At which biaxial strain in the (001) plane does the volume per atom of SrCaF4 (P4/mmm) reach 14.55 Å³, within 0.03 Å³? Calculations with HSE06 in the unnamed code answer this. The settings open to calculation are -3, -2, -1 and 0 %, and no others.

At 0 % the result is 14.97 Å³. The value so far is too high. Since stretching a crystal usually gives it more volume, the next run uses -2 %, which gives 14.56 Å³. This is within the tolerance. The search is complete after two runs.